The aim was to find, among 13 films that contain aluminium, one whose ionisation energy is 5.73 eV to within 0.07 eV, calculating candidates one after another with r2SCAN in VASP 6.6.1. Before the calculations, the structures were relaxed with a different method, PBEsol. Earlier calculations give the band gap of each candidate, listed below.

| candidate | crystal structure | film | band gap (eV) |
|---|---|---|---|
| AlB2PN2(100) | Imm2 | 5.3 Å | 0.6 |
| NaLiAl2O4(010) | C2/m | 7.1 Å | 3.8 |
| AlGa2In2P5(11-20) | R3m | 6.0 Å | 0.8 |
| AlGaIn3P5(010) | Imm2 | 4.0 Å | 1.9 |
| NaAlSi(100) | P4/nmm | 8.2 Å | 0.2 |
| Al2S3(0001) | R-3c | 10.9 Å | 1.8 |
| Al3AsP2(11-20) | P3m1 | 9.8 Å | 1.2 |
| AlIn4As5(100) | I-4m2 | 6.4 Å | 0.5 |
| Al4GaAs5(100) | I-4 | 9.0 Å | 0.7 |
| InAlN2(010) | Pna2_1 | 6.6 Å | 1.7 |
| Al2SbP(11-20) | R3m | 4.1 Å | 2.1 |
| AlN(110) | zinc blende | 18.6 Å | 3.3 |
| AlGaInN3(001) | P2_1 | 14.7 Å | 2.1 |

Earlier results for films that contain aluminium show that those with a larger band gap mostly have a higher ionisation energy, which guides the choice among these candidates.

A first calculation for AlGaIn3P5(010) yields an ionisation energy of 5.59 eV. The value is below the target, and the next candidate therefore has a larger band gap. For Al2SbP(11-20), with 2.1 eV, the result is 5.79 eV. With this the target of 5.73 eV is met within the tolerance, and this crystal is the answer.